## Finding the thickness of a film with (110) faces at which Ba3Sr (Fm-3m) reaches a target work function

Finding the thickness of a film with (110) faces at which the work function of Ba3Sr (Fm-3m) is 2.492 eV, within 0.004 eV, took several PBEsol calculations in Quantum ESPRESSO, which I describe below. Runs are possible only at 3.4, 6.8, 10.3 and 13.7 Å, so that is the set of settings to choose from.

The first run, at 6.8 Å, gave 2.477 eV. The value was too low. A single run says nothing about the direction, so the second run went to 10.3 Å, where the result was 2.480 eV. The value moved toward the target without reaching it, so the next run was at 13.7 Å, further in the same direction, and came out at 2.490 eV. Since this lies within the tolerance, the search was complete after three runs.